Matching a target density among crystals of 5 elements

Among 12 crystals of 5 elements, one with a density of 5.519 g/cm³, within 0.090 g/cm³, was sought. Candidates were calculated one after another with rigid-ion Morse, using LAMMPS 22 Jul 2025.

Below, the already known mean atomic mass is listed for every candidate.

```
candidate       structure  mean atomic mass (u)
BaSrTiSnO6          F-43m                    49
SrCaZrTiO6        P-42_1m                    36
Mg2Zn2Ge3SnO12         R3                    35
Mg3ZnSi2Sn2O12         R3                    31
BaSrZrSnO6           Pmm2                    53
SrCaZrTiO6          P-42c                    36
Li2Sc2SiGe3O12         P1                    27
BaSr2ZrTi2O9        P-3m1                    43
Mg2Zn2SiSnO8         Imm2                    32
ZrSiGeSnO8           Imm2                    37
Mg2SiGeSn2O10          Cm                    34
MgSc3ZnAlO8           R3m                    27
```

For crystals of 5 elements, earlier results indicated that the density was mostly higher where the mean atomic mass was higher. This rule guided the search.

For the first candidate, Mg2Zn2SiSnO8, the result was 5.069 g/cm³.

Too low. The search moved to a higher mean atomic mass and chose SrCaZrTiO6 (P-42_1m), at 36 u, which gave 4.735 g/cm³.

Against expectation, SrCaZrTiO6 (P-42_1m) moved the result away from the target, showing that the mean atomic mass did not settle the matter. A candidate with a higher mean atomic mass was needed because the result was too low. BaSr2ZrTi2O9, with 43 u, gave 5.473 g/cm³.

This crystal matched the target of 5.519 g/cm³, and the search was ended after three runs.